The question here is which biaxial strain in the (001) plane gives ZnNiCu2 (P4/mmm) an in-plane stress of 1.4 GPa, to within 0.2 GPa. Calculations with CHGNet 0.3.0, run in the chgnet package, are used to answer it. Within this protocol, a run can be made at each of -1.6, -0.8, +0.8 and +1.6 %, and at no setting outside this list.

Run 1 is made at -1.6 %. It gives -2.5 GPa. So far the result is too low. It is known that more stretching needs more tensile stress. The search therefore continues with -0.8 %, and the calculation returns -1.1 GPa. Assuming a straight-line dependence through the last two runs, the target would be met at about +0.63 %. At +0.8 %, the nearest available setting, the result is 0.9 GPa. The last step was not yet far enough. The next setting, +1.6 %, lies beyond it and gives 1.4 GPa. The result lies close enough to the target of 1.4 GPa, and the search stops after four runs.